Target: a uniaxial stress of −1.608 GPa (tolerance 0.300 GPa) for CdSnSe2 (P4/mmm), adjusted through the strain along [001] under uniaxial stress. Method: MS2, VASP. Calculations are available only at -2.4, -1.2, +1.2 and +2.4 %.

At +2.4 %, the first calculation yields 2.482 GPa. It is known that more stretching needs more tensile stress. As the value so far is too high, the next run used −1.2 % and yielded −1.552 GPa. This is within the tolerance, and the search ends after two runs.